### Tuning the band gap of GaCuO2 (R-3m) by share of Ga replaced by In

Using WC in SIESTA 5.4.2, we search for the share of Ga replaced by In at which GaCuO2 (R-3m) has a band gap of 0.30 eV, to within 0.03 eV. Calculations are available only at 0, 33.3, 66.7 and 100 %.

Starting at 0 %, we obtain 0.87 eV. The first run sat at the edge of the available settings and exceeded the target. The search therefore moved inward to 66.7 %, where the result was 0.38 eV.

The change went the right way but fell short. Continuing to 100 % gives 0.28 eV. The result meets the target of 0.30 eV within the tolerance, ending the search after three runs. An interpolation between the runs puts the setting for exactly 0.30 eV at about 93.3 %.